Tuning the density of CaF2 (fluorite) by pressure

To find out which pressure brought the density of CaF2 (fluorite) to 3.387 g/cm³ (within 0.010 g/cm³), I did a series of calculations in GPAW with PBEsol. The set of settings open to calculation was 0, 2, 4 and 8 GPa, and nothing else.

The first run, at 2 GPa, gave 3.320 g/cm³. The result so far was too low, and pressure raises the density. That pointed to 8 GPa as the next setting, which gave 3.509 g/cm³. From a linear estimate based on the last two runs, the target lay at about 4.1 GPa. I used 4 GPa, the nearest setting available, and got 3.387 g/cm³. With that run inside the tolerance, the search was complete after three runs.